# Searching films with (100) faces that contain molybdenum for a given surface energy

Using r2SCAN in the unnamed code, I calculate the surface energy of 17 films with (100) faces that contain molybdenum one by one until one comes to 3.476 J/m², within 0.090 J/m².

The table below lists the mean nearest-neighbour distance of each candidate, taken from earlier calculations.

| candidate | crystal structure | film | mean nearest-neighbour distance (Å) |
|---|---|---|---|
| Mo2SiGe(100) | P2_1 | 14.8 Å | 2.4878 |
| Ag2Mo3(100) | C2/m | 13.6 Å | 2.5216 |
| TiMoN(100) | Imma | 4.1 Å | 2.0193 |
| WMo8(100) | I4/mmm | 9.4 Å | 2.6347 |
| NbW2Mo3(100) | C2/m | 4.7 Å | 2.6020 |
| Al3Ru4Mo(100) | I4/mmm | 4.2 Å | 2.5112 |
| NbMo5(100) | P2/m | 11.0 Å | 2.6083 |
| WMoSi4(100) | Cmmm | 4.5 Å | 2.5171 |
| TiMo8(100) | I4/mmm | 9.4 Å | 2.6095 |
| Ti2Mo5(100) | C2/m | 9.8 Å | 2.6453 |
| CoMo2S4(100) | C2/m | 11.3 Å | 2.2731 |
| W2MoSi4Ge2(100) | Fmm2 | 9.2 Å | 2.5375 |
| W2MoSi6(100) | C2/m | 11.7 Å | 2.5429 |
| W5Mo2(100) | Fmmm | 7.9 Å | 2.5643 |
| Ni4Mo(100) | I4/m | 8.5 Å | 2.4297 |
| WMo(100) | C2/m | 8.9 Å | 2.6666 |
| Al6CuIrMo(100) | I4mm | 8.0 Å | 2.4868 |

In earlier results for films with (100) faces that contain molybdenum, the mean nearest-neighbour distance and the surface energy mostly rise together: a larger mean nearest-neighbour distance usually means a higher surface energy. I let this guide the search.

I start with NbMo5(100). The calculation gives 3.291 J/m². The result is below the target. I therefore choose WMo8(100), with a larger mean nearest-neighbour distance of 2.6347 Å, and get 3.457 J/m². With this result I have found the crystal I was looking for.